### Picking out one of the crystals that contain rhodium by its Fermi velocity

The goal is a Fermi velocity of 2.725 ×10⁵ m/s, with a tolerance of 0.200 ×10⁵ m/s, among 13 crystals that contain rhodium. We work through them one by one with PBEsol calculations in Quantum ESPRESSO. Before these calculations, the crystal structures had already been relaxed with PBE.

Here's the mean atomic mass of each candidate, known before we start.

\begin{tabular}{lrr}
\hline
candidate & structure & mean atomic mass (u) \\
\hline
CoRh & CsCl type & 80.92 \\
Al2NiRh & P4/mmm & 53.89 \\
Co2NiRh & Pmm2 & 69.87 \\
RhRu2 & Immm & 101.68 \\
CoRh & R-3m & 80.92 \\
RhGe & zinc blende & 87.77 \\
RhGe & wurtzite & 87.77 \\
CoRh & WC type & 80.92 \\
Al2CoRh & P4/mmm & 53.95 \\
RhGe & CsCl type & 87.77 \\
Al2PtRh & P4/mmm & 87.99 \\
RhGe & NiAs type & 87.77 \\
Cu2Rh & I4/mmm & 76.67 \\
\hline
\end{tabular}

So for crystals that contain rhodium, the earlier results suggest a rule: when the mean atomic mass is higher, the Fermi velocity is mostly higher too. We use that to pick candidates.

For the first run we take CoRh (R-3m) and get 3.491 ×10⁵ m/s. The value is above the target, so we move to Co2NiRh, with its lower mean atomic mass of 69.87 u. It gives 2.744 ×10⁵ m/s. This is close enough to the target of 2.725 ×10⁵ m/s, so the search can stop with this crystal.